This search looks for the thickness of a hydrogen-capped film with (110) faces at which Si (diamond) has a minimum direct gap of 1.416 eV, within 0.060 eV. Each run uses PBEsol in Quantum ESPRESSO. Runs are available only at 3.8, 5.8, 7.7 and 9.6 Å.

Starting at 7.7 Å, the calculation gives 1.101 eV.

The value is below the target. The direction is not yet known. A second run at 3.8 Å gives 2.051 eV.

The target lies between the results at 3.8 Å and 7.7 Å. The next run is at 5.8 Å, between them. It gives 1.389 eV.

This is within the tolerance of the target, so the search stops.